Our aim is a volume per atom of 15.0 Å³ for ZrWSi2 (Pmmm), within 0.1 Å³, by choosing the pressure. We find the right setting through PBEsol calculations done with SIESTA. Only the following settings can be computed: 0, 3, 6 and 9 GPa.

A first run at 0 GPa gives a value of 15.8 Å³. The result is too high. Physics helps with the next choice here: pressure lowers the volume per atom. Following this, we move to 3 GPa, which gives 15.5 Å³. Fitting a straight line to the last two points, we expect the target at roughly 8.0 GPa. The closest available choice, 9 GPa, yields 15.0 Å³. This value is close enough to the target, so the search is finished.

For reference, here are all of these runs again, in the order in which they were made.

\begin{tabular}{lr}
\hline
pressure (GPa) & volume per atom (Å³) \\
\hline
0 & 15.8 \\
3 & 15.5 \\
9 & 15.0 \\
\hline
\end{tabular}